### Picking one of the films that contain silicon by its work function

Out of 11 films that contain silicon, which has a work function of 4.24 eV, within 0.05 eV? I computed candidates one after another with revPBE in SIESTA 5.4.2.

Each candidate's mean nearest-neighbour distance, from earlier calculations:

\begin{tabular}{lrrr}
\hline
candidate & crystal structure & film & mean nearest-neighbour distance (Å) \\
\hline
ZrCo2Si2(100) & I4/mmm & 7.4 Å & 2.3632 \\
NiSi(001) & – & 11 Å, Ni at the surface & 2.2983 \\
HfNi2Si2(100) & I4/mmm & 7.5 Å & 2.3758 \\
CaSi2(10-11) & R-3m & 16.1 Å & 2.6321 \\
Pt2Si(100) & I4/mmm & 9.9 Å & 2.4775 \\
Y2AlSi2Sn(010) & C2/m & 8.3 Å & 2.7584 \\
Ni3PdSi4(001) & – & 11 Å, Pd at the surface & 2.3155 \\
TiVSi4(010) & Amm2 & 6.9 Å & 2.4703 \\
TiSi(010) & Cmmm & 4.1 Å & 2.6449 \\
Nb2W2MoSi(010) & – & 9 Å, Si at the surface & 2.6962 \\
Ni3PtSi4(001) & – & 11 Å, Pt at the surface & 2.3177 \\
\hline
\end{tabular}

Earlier results for films that contain silicon show that a larger mean nearest-neighbour distance mostly goes with a smaller work function, which guides the choice here.

The first candidate is HfNi2Si2(100), with a work function of 4.32 eV. Since the value is too high, the next candidate is TiVSi4(010), whose mean nearest-neighbour distance is larger (2.4703 Å). Result: 4.21 eV. This crystal fits, so the search stops.